# Volume per atom of Mg3Zn5O8 (Pm) as a function of strain along [001] under uniaxial stress

I wanted to know at which strain along [001] under uniaxial stress the volume per atom of Mg3Zn5O8 (Pm) reaches 11.39 Å³, within 0.01 Å³. I answered this with calculations using LDA in VASP. Calculations are possible at -2, -1, 0, +1 and +2 % only, and at no other setting.

The first run, at 0 %, gives 11.46 Å³. The current value is too high. From physics, stretching a crystal usually gives it more volume. The next setting is therefore -2 %, and there the value is 11.39 Å³. I accepted this value, since it lies within the tolerance, and made no further runs.